### Effect of pressure on the volume per atom of Sr3SiSe (P3m1)

The pressure at which Sr3SiSe (P3m1) attains a volume per atom of 32.214 Å³, within 0.200 Å³, is sought through calculations with PBE in the unnamed code. Results are available solely for 0, 1, 2 and 4 GPa.

Run one, at 0 GPa, gives 35.378 Å³. It is known that pressure lowers the volume per atom. As the value obtained so far is too high, 2 GPa is chosen next and yields 32.337 Å³. This meets the target within the tolerance and concludes the search.